**Target formation energy among crystals that contain yttrium**

Among 14 crystals that contain yttrium, I search for a formation energy of −2.3532 eV/atom within 0.1000 eV/atom, using PBEsol in Quantum ESPRESSO for one candidate after another.

The table gives the mean nearest-neighbour distance of each candidate, taken from earlier calculations.

<table>
<tr><th>candidate</th><th>mean nearest-neighbour distance (Å)</th></tr>
<tr><td>Y2ScCu3O6 (C2/m)</td><td>1.91</td></tr>
<tr><td>Y2GaInO6 (R3)</td><td>2.08</td></tr>
<tr><td>YAg3Si2 (P6/mmm)</td><td>2.70</td></tr>
<tr><td>YCo2Si2 (I4/mmm)</td><td>2.39</td></tr>
<tr><td>Y2Sc2AlN5 (Cm)</td><td>2.15</td></tr>
<tr><td>Y3TaO7 (Cmcm)</td><td>2.09</td></tr>
<tr><td>Y2Sc5AlN8 (C222)</td><td>2.22</td></tr>
<tr><td>Y3C2I (P-3m1)</td><td>2.58</td></tr>
<tr><td>YAl3Ga2N6 (P3m1)</td><td>1.94</td></tr>
<tr><td>YAl2InN4 (P3m1)</td><td>1.98</td></tr>
<tr><td>Na3YCl6 (R-3)</td><td>2.67</td></tr>
<tr><td>LaYAl2O6 (Pmma)</td><td>1.98</td></tr>
<tr><td>LaYSn6 (Fm-3m)</td><td>3.31</td></tr>
<tr><td>CsYCdN2 (P-4m2)</td><td>2.49</td></tr>
</table>

Earlier results for crystals that contain yttrium show that those with a larger mean nearest-neighbour distance mostly have a higher formation energy. I used this to choose among the candidates.

My first calculation is for YAl2InN4 and gives −0.9934 eV/atom. That is too high, so I take a crystal with a smaller mean nearest-neighbour distance next: Y2ScCu3O6, with 1.91 Å. It gives −2.4168 eV/atom. This is the crystal I was looking for.